# On the share of Ca replaced by Sr required for a given formation energy of CaMg2 (P6_3/mmc)

This section seeks the share of Ca replaced by Sr that brings the formation energy of CaMg2 (P6_3/mmc) to -0.1055 eV/atom within 0.0007 eV/atom, using a series of PBE calculations in Quantum ESPRESSO 7.5. The set of settings at which calculations were possible is limited to 0, 25, 50, 75 and 100 %.

The first calculation, at 25 %, gives -0.1083 eV/atom.

This falls below the target. A second calculation, at 0 %, is needed to determine the direction of change, and it gives -0.1140 eV/atom.

As the last step led away from the target, the next setting, 75 %, is chosen on the other side. It gives -0.1018 eV/atom.

The last two results, joined by a straight line, indicate a setting of about 52 %. The next run uses the closest available value, 50 %, and gives -0.1055 eV/atom.

With this result inside the tolerance, the search is complete after four runs.